Goal: one of 8 crystals that contain bismuth with a minimum direct gap of 1.151 eV, within 0.080 eV. Candidates are calculated singly with LAK in VASP 6.6.1. The crystal structures used here had been relaxed beforehand with LDA. For every candidate, the mean atomic mass is known in advance and given below.

```
candidate   structure  mean atomic mass (u)
Li2Bi2Se3S       Imm2                 87.60
TaPb2BiO6        I4/m                 90.03
Na2Bi2Se3S       Imm2                 91.61
Bi3SbTe5Se         Cm                146.57
Ag2Bi2Se3S       Imm2                112.83
Li2NbBiO6          R3                 41.18
TaSn2BiO6        I4/m                 72.33
ScAl2BiO6       I-42m                 40.39
```

Earlier results for crystals that contain bismuth show that those with a higher mean atomic mass mostly have a smaller value of minimum direct gap. I use this to choose the next candidate.

My first run is for TaSn2BiO6, and the result is 2.204 eV.

Too high, so I move to a higher mean atomic mass and pick Na2Bi2Se3S (91.61 u). The result is 1.099 eV.

This crystal meets the target, and I end the search.